Finding the pressure that gives V2CO (R-3m) a target Fermi velocity

For V2CO (R-3m), the Fermi velocity should come to 4.29 ×10⁵ m/s, within 0.01 ×10⁵ m/s. Calculations with PBE in Elk determine the pressure needed. Before these calculations, the crystal structures had been relaxed with PBEsol. Calculations are available only at the following settings: 0, 1.5, 3 and 6 GPa.

We start at 1.5 GPa and obtain 4.26 ×10⁵ m/s.

The value is below the target, but the direction is not yet known, so we try 3 GPa. This gives 4.29 ×10⁵ m/s.

Here the result meets the tolerance, and the search ends.